The aim here is to find the biaxial strain in the (0001) plane at which ZnS (wurtzite) has a band gap of 2.18 eV to within 0.01 eV. We address this with PBEsol+D3(BJ) in VASP 6.6.1. Runs are available at 0, +1, +2 and +3 % and at no other settings.

Beginning at 0 %, we find 2.28 eV. Because the first run was already at a limit of the range and came out too high, the remaining choices all fall on one side. +2 % was next in line and produced 2.17 eV.

The result falls within the tolerance, so this setting is the one we keep. By interpolation between the runs, the setting for exactly 2.18 eV is about +1.82 %.